The target is a band gap of 1.371 eV for SnC (P6_3mc), within 0.030 eV. The setting to vary is pressure. Each run uses r2SCAN in the unnamed plane-wave code. The settings at which a calculation may be performed are restricted to 0, 4, 8, 12 and 16 GPa.

A first calculation at 0 GPa gives 1.069 eV. The first run used a setting at one end of the range. Its result was too low. Only settings on one side remain. The next run uses 4 GPa. It gives 1.236 eV.

A linear estimate puts the target near 7.2 GPa. The nearest setting available is 8 GPa. There the result is 1.382 eV. The value is close enough to the target. No further runs are needed.